There are 11 crystals that contain barium to choose from. The target is a band gap of 1.302 eV, with a tolerance of 0.200 eV. The candidates are calculated one after another with rSCAN in VASP. The table below lists the formation energy of each candidate. These values come from earlier calculations.

```
candidate          formation energy (eV/atom)
Ba2TiSnO6 (Fm-3m)                       -2.99
Ba4SrO5 (I4/m)                          -2.83
BaCaHf2O6 (Amm2)                        -3.69
BaSrHf2O6 (Fm-3m)                       -3.74
BaTiO3 (R3m)                            -3.42
BaRh2As2 (I4/mmm)                       -0.92
BaRu2As2 (I4/mmm)                       -0.80
Ba2NaBrO6 (Fm-3m)                       -1.62
Ba2SbCl (R-3m)                          -1.87
BaCa3Sb2O (I4mm)                        -1.86
BaHf2PbO6 (Amm2)                        -3.31
```

We use a trend to guide the search. For crystals that contain barium, earlier results link a higher formation energy to a smaller band gap in most cases. The search begins with BaSrHf2O6. Its band gap is 4.256 eV. This result is too high. So the next candidate should have a higher formation energy. I chose BaCa3Sb2O, with a formation energy of -1.86 eV/atom. It gives 1.074 eV. The last two results define a straight line. On this line, the target lies at a formation energy of about -1.99 eV/atom. The next candidate is Ba2SbCl, with -1.87 eV/atom. It gives 1.111 eV. Ba2SbCl gives 1.111 eV, which is close enough to 1.302 eV. The whole search used three runs.